The task is to find, among 13 crystals that contain tungsten, a crystal with a mean nearest-neighbour distance of 2.00 Å, within 0.03 Å. The mean nearest-neighbour distance is computed for one candidate after another, using r2SCAN in the unnamed plane-wave code.

The following table lists the mean atomic mass of each candidate, which is known beforehand.

```
candidate	structure	mean atomic mass (u)
HfTiWC	P-6m2	106
Ti3W5	R32	133
Rh2WO6	P4_2/mnm	54
RuWO4	Cmmm	58
NbW8	I4/mmm	174
Al4W5	P-3m1	114
Zr2W3N5	P-6m2	80
Ti2WSi2	P4/mbm	67
TaWMo2N4	Amm2	77
HfTiNbWO8	Pm	53
W4Si7Ge	Amm2	84
W3Mo4	R-3m	134
WN	Cm	99
```

For crystals that contain tungsten, earlier results link the mean atomic mass to the mean nearest-neighbour distance. A higher mean atomic mass mostly comes with a larger mean nearest-neighbour distance. The search follows this trend.

The search begins with Al4W5, which gives 2.61 Å. Too high. Next comes HfTiNbWO8, with a lower mean atomic mass of 53 u. It yields 1.99 Å. This lies within the tolerance. The search therefore stops at this crystal.